So for LiI (wurtzite), we're looking for the thickness of a film with (10-10) faces where the mean nearest-neighbour distance comes out at 2.7371 Å, within 0.0020 Å. The runs are PBE, done in GPAW. We can't pick any setting we like. We can run at 4, 7.9, 11.9 and 15.8 Å, and only there.

We start at 4 Å. That gives 2.6894 Å. The first run used the extreme setting. Its value came out too low. That leaves one direction. We try 7.9 Å and get 2.6911 Å. Still short of the target. We go further, to 15.8 Å. There it's 2.7378 Å. Close enough to 2.7371 Å. We can stop.